Which of 10 bromine-doped crystals has a change in volume per atom of 4.35 %, within 0.20 %? Candidates are calculated one at a time with PBEsol in the unnamed plane-wave code. The distance to the site's neighbours of every candidate is known from earlier calculations and is listed below.

```
candidate   crystal structure                      defect  mean distance to neighbours (Å)
In2Cu2SeS3                 C2  Br-doped, cell of 32 atoms                             2.75
ZnInAsTe                  R3m  Br-doped, cell of 28 atoms                             2.82
Pb3SeS2                   P-1  Br-doped, cell of 36 atoms                             3.18
BaTe                CsCl type  Br-doped, cell of 32 atoms                             3.65
In2Si2O7                 C2/m  Br-doped, cell of 44 atoms                             2.28
K2PtCl4                P4/mmm  Br-doped, cell of 28 atoms                             2.42
Ti3Se4                 P6_3/m  Br-doped, cell of 28 atoms                             2.64
AlWO4                    C2/m  Br-doped, cell of 36 atoms                             2.35
LiNbO3                    R3c  Br-doped, cell of 40 atoms                             2.52
Si                    diamond  Br-doped, cell of 54 atoms                             2.68
```

In earlier results on bromine-doped crystals, distances to the site's neighbours and changes in volume per atom mostly move in opposite directions, a larger distance to the site's neighbours going with a smaller change in volume per atom. The search relies on this.

1. Br-doped Si comes first and gives 0.66 %.
2. This is too low, so the next candidate has a smaller distance to the site's neighbours: Br-doped In2Si2O7, with 2.28 Å. It gives 4.32 %.

The search stops here, since this crystal matches 4.35 %.